For Li2CN2 (I4/mmm), we look for the pressure at which the band gap equals 3.90 eV within 0.01 eV. Each run uses PBEsol in SIESTA. The setting must come from the list 0, 3, 6 and 9 GPa, as these are the only values at which a run is possible.

We begin at 6 GPa and obtain 3.85 eV.
This value is too low, and one run does not tell us which way to go, so we add a second run at 3 GPa. It gives 3.81 eV.
Drawing a straight line through the last two results, we expect the target at about 9.7 GPa. The nearest setting we can use is 9 GPa, which yields 3.90 eV.
With this value inside the tolerance, the search stops. It takes three runs in all.